Which share of Si replaced by Ge brings the lattice parameter a of TiSi2 (Cmcm) to 3.5309 Å, give or take 0.0020 Å? Runs with PET-MAD-S 1.6 in UPET 0.3.1 settle it. The available runs cover 0, 5, 12.5 and 25 % and nothing in between.

A first run at 0 % returns 3.5247 Å. With the first run at an extreme setting already falling short, the search can move in one direction only. It continues with 5 % and obtains 3.5321 Å. The value meets the target of 3.5309 Å within the tolerance. The search is complete after two runs. Between the runs, interpolation puts the exact value of 3.5309 Å at about 4.19 %.